Search for the biaxial strain in the (0001) plane at which AlBN2 (R3m) reaches a given strain normal to the plane

For AlBN2 (R3m), the biaxial strain in the (0001) plane is varied until the strain normal to the plane comes to -0.283 % within 0.030 %. Runs use VASP 6.6.1 with PBE. Calculations can be run at -1, -0.5, +0.5 and +1 % and at no other settings.

The search starts at -1 % with a result of 0.287 %. With the value too high, the search moves toward -0.5 % because a crystal that is stretched in a plane usually gets thinner across it. That run gives 0.143 %. The linear estimate from the last two runs is about +0.98 %. The next run uses the nearest available setting, +1 %, and gives -0.285 %. The result lies within the tolerance of the target, and the search stops after three runs.